Among 12 films with (010) faces, one is sought whose minimum direct gap equals 1.059 eV, to within 0.100 eV. Candidates are calculated one after another with LDA, using CP2K. The table below lists the mean nearest-neighbour distance of every candidate, taken from earlier calculations.

| candidate | crystal structure | film | mean nearest-neighbour distance (Å) |
|---|---|---|---|
| Al2GaN3(010) | – | 14 Å, Al at the surface | 1.860 |
| Zn3Hg2SeS4(010) | Imm2 | 7.9 Å | 2.322 |
| Sc2GeTe3Se(010) | Imm2 | 8.7 Å | 2.668 |
| K3S2Cl3O7(010) | – | 8 Å, S at the surface | 1.794 |
| TiSnO4(010) | Cmmm | 10.0 Å | 1.943 |
| Ge3TeSeS(010) | Cm | 4.0 Å | 2.509 |
| Sn3Te2Se(010) | C2/m | 13.1 Å | 2.862 |
| AlIn2P3(010) | Cc | 10.5 Å | 2.389 |
| KClO3(010) | – | 8 Å, O at the surface | 1.731 |
| BiSbTe2S(010) | Pm | 10.5 Å | 2.715 |
| Ga3AsN2(010) | Cmc2_1 | 8.9 Å | 1.974 |
| Al2In2BAs5(010) | Cm | 7.9 Å | 2.308 |

Earlier results for films with (010) faces show that those with a larger mean nearest-neighbour distance mostly have a smaller minimum direct gap, and this tendency guides the choice of candidates.

The initial candidate, Al2GaN3(010), gives a value of 2.657 eV. This result is too high, so a crystal with a larger mean nearest-neighbour distance is taken next: Zn3Hg2SeS4(010), whose mean nearest-neighbour distance is 2.322 Å. It gives 1.000 eV. The value lies within the tolerance of the target, and the crystal sought has been identified after two runs.